Which biaxial strain in the (001) plane brings the mean nearest-neighbour distance of NbFeO4 (P2/c) to 1.9081 Å, give or take 0.0010 Å? The calculations below, done with r2SCAN in VASP, settle it. Settings other than -2, -1, 0, +1 and +2 % could not be run, so only those values are covered.

At 0 %, the first calculation comes out at 1.9184 Å. Here the physics helps: stretching a crystal usually moves its atoms apart. With the current value too high, the search moves to -1 %, giving 1.9135 Å. A straight line through the last two runs reaches the target at about -2.1 %. The nearest available setting is -2 %, which gives 1.9078 Å. Close enough: the result is within tolerance, and three runs were needed in total.